## AlBN2 (P3m1): finding the biaxial strain in the (10-10) plane that gives a target density

At which biaxial strain in the (10-10) plane does the density of AlBN2 (P3m1) come to 3.27 g/cm³, within 0.01 g/cm³? We answered this with PBEsol calculations in VASP. Only -2.4, -1.2, 0, +1.2 and +2.4 % are available as settings for the runs.

At 0 %, the result is 3.33 g/cm³.

It is known that stretching a crystal usually lowers its density. The result so far was too high, so the next setting was +1.2 %. This gave 3.27 g/cm³. The search stops here, since the result matches 3.27 g/cm³ within the tolerance.